This search covers 10 crystals that contain mercury. The goal is a volume per atom of 12.2 Å³, within 0.9 Å³. Candidates are calculated one at a time with PBEsol in VASP.

We already have the mean atomic mass of each candidate. The table shows these values.

```
candidate	mean atomic mass (u)
AlHgW2O8 (C2/c)	60.3
HgTe (zinc blende)	164.1
MnGa2Hg2 (Fmmm)	119.1
MnHgTe2 (R3m)	127.7
ZnHgSe2 (P-4m2)	106.0
Hg5SeS4 (Imm2)	121.0
Zn3Hg3Te4Se2 (Cm)	122.2
Cd3HgTe2S2 (P3m1)	107.1
Co6HgSn (R-3m)	84.1
Hg2Pb2TeSe3 (Fmm2)	147.5
```

Earlier results for crystals that contain mercury show a trend. Those with a higher mean atomic mass mostly have a larger volume per atom. We use this to choose the next candidate.

The first candidate is ZnHgSe2. Its volume per atom comes out as 25.5 Å³. This is too high. So we pick a crystal with a lower mean atomic mass: AlHgW2O8, with 60.3 u. It gives 11.5 Å³. This is the crystal we were looking for. The search stops here.